**Screening of crystals that contain zirconium for effective hole mass**

Which of 10 crystals that contain zirconium has an effective hole mass of 0.75 mₑ, within 0.02 mₑ? The effective hole mass is calculated for one candidate at a time with LDA in SIESTA 5.4.2. Structural relaxation preceded the calculations and was done with r2SCAN+D3(BJ). Earlier calculations provide the band gap for every candidate, as shown below.

| candidate | structure | band gap (eV) |
|---|---|---|
| ZrHf3Se8 | P-1 | 0.359 |
| ZrS2 | CdI2 type | 0.718 |
| Zr4HfPtS12 | C2/m | 0.790 |
| ZrHfTiS6 | R3 | 0.399 |
| ZrHf2Se4S2 | Cm | 0.502 |
| ZrPtSe2S2 | Pm | 0.357 |
| ZrHf4Se10 | C2/m | 0.397 |
| Zr2PtSnS8 | C2/m | 0.597 |
| Zr2Hf3SeS9 | Cm | 0.642 |
| ZrHf2Se5S | Cm | 0.428 |

The choice is guided by earlier results for crystals that contain zirconium, in which the effective hole mass is mostly larger where the band gap is larger.

The first candidate, ZrHf2Se4S2, gives an effective hole mass of 0.27 mₑ. Since the value is too low, Zr4HfPtS12 follows, with its larger band gap of 0.790 eV. The result is 0.90 mₑ. A straight line through the last two results puts the target at a band gap of about 0.721 eV. Of those left, ZrS2 comes nearest (0.718 eV) and gives 0.72 mₑ. The results so far and the search rule place the sought crystal at a band gap between 0.718 eV and 0.790 eV, but none of the remaining candidates falls in this range. The closest result, 0.72 mₑ, was obtained for ZrS2.